We want the biaxial strain in the (0001) plane at which NaN3 (R-3m) has a band gap of 3.932 eV, give or take 0.006 eV, and find it with LDA in GPAW 26.7.0. For the structures, we used geometries relaxed with r2SCAN. Only the settings -1.6, -0.8, 0, +0.8 and +1.6 % are available for runs.

A first calculation at 0 % yields 3.875 eV. The value is too low, but one run alone does not tell us which way to move. A second run at +1.6 % gives 3.933 eV. This meets the target of 3.932 eV within the tolerance, so no further runs are needed.